The aim is to find the pressure at which the mean nearest-neighbour distance of VCl3 (R-3) reaches 2.3277 Å, to within 0.0020 Å. The mean nearest-neighbour distance is calculated with PBE+D3(BJ) in VASP. Calculations are available only at the following settings: 0, 2, 4 and 6 GPa.

The search begins at 0 GPa, which gives 2.3672 Å.

Because pressure usually brings the atoms closer together, a value that is too high points the search towards 4 GPa, where the result is 2.3397 Å.

Drawing a straight line through the last two results gives about 5.7 GPa for the target. The run is made at 6 GPa, the nearest available setting, and yields 2.3289 Å.

The result agrees with the target of 2.3277 Å within the tolerance, so the search stops here.